### Matching a wanted minimum direct gap among crystals that contain germanium

Among 10 crystals that contain germanium, one is sought whose minimum direct gap is 0.289 eV, within 0.020 eV. Each candidate is calculated in turn, using r2SCAN in VASP. Before these calculations, the structures were relaxed with rev-vdW-DF2. The candidates and their known values of mean atomic mass are shown below.

```
candidate	structure	mean atomic mass (u)
Ge2Sn2Se3S	Pm	81.5
Ge8Te3Se4S	Pm	82.0
GeBi3SbS7	P3m1	87.1
GePbP2	R3m	85.4
Ge3SnS4	Pm	58.1
GeBiSbTe4	R3m	130.5
Sc2Ge2S5	P-3m1	43.9
ScGe2SbSe5	P3m1	78.5
ScGe2SbS5	P3m1	52.5
Sc2Ge2O5	P-3m1	35.0
```

For crystals that contain germanium, a higher mean atomic mass mostly goes with a smaller minimum direct gap. The search uses this as a guide. The search begins with Ge8Te3Se4S, which gives 0.573 eV. This lies above the target. A crystal with a higher mean atomic mass is tried next: GeBi3SbS7, at 87.1 u. The result is 0.760 eV. For GeBi3SbS7, the value moved away from the target, against the rule. The mean atomic mass alone does not decide the result. The search continues. A crystal with a higher mean atomic mass was required, since the result was too high. For GeBiSbTe4, with 130.5 u, the calculation yielded 0.290 eV. This is the crystal that was looked for. The search ends here.